Finding the pressure that gives SnGeSiC (Pmm2) a target lattice parameter b

At which pressure does the lattice parameter b of SnGeSiC (Pmm2) come to 3.930 Å, within 0.006 Å? We answer this with PET-OMat-S calculations in UPET. Runs are available at 0, 5, 10 and 20 GPa and at no other setting.

The search begins at 0 GPa, which gives 4.005 Å. It is known that pressure usually shortens the lattice parameters. As the present result is too high, the search continues with 5 GPa and finds 3.927 Å. That meets the target of 3.930 Å within the tolerance, and the search stops after two runs. From an interpolation between the runs, we estimate that 4.81 GPa gives exactly 3.930 Å.